### Sifting through crystals that contain vanadium in pursuit of a given volume per atom

Which of 10 crystals that contain vanadium has a volume per atom of 19.4 Å³, to within 0.7 Å³? To find out, the volume per atom is calculated for one candidate at a time with PBE in VASP 6.6.1. The mean atomic mass of each candidate is already known, and is listed below.

| candidate | structure | mean atomic mass (u) |
|---|---|---|
| VN2 | I4/m | 26 |
| V3F | Fm-3m | 43 |
| V3Al13 | R32 | 31 |
| NaV | rock salt | 37 |
| V2AlN3 | P-3m1 | 28 |
| VAl3F | P4mm | 30 |
| VH4 | Im-3m | 11 |
| VTlSe3 | cubic perovskite | 98 |
| V3S | I-42m | 46 |
| V2S | Pn-3m | 45 |

Earlier results for crystals that contain vanadium show that those with a higher mean atomic mass mostly have a larger volume per atom as well, which helps to guide the choice.

The first candidate is VH4, with a volume per atom of 6.9 Å³. That is too low, so the next candidate should have a higher mean atomic mass: V3S, with 46 u. It gives 12.7 Å³. The result falls short, pointing to a crystal with a higher mean atomic mass. We take VTlSe3, at 98 u, and obtain 24.0 Å³. The search ends here without a match. Judging by the results so far and the rule that steered the search, the crystal we are after should have a mean atomic mass between 46 u and 98 u, yet none of the candidates still untried falls in that window. The nearest result came from VTlSe3, at 24.0 Å³.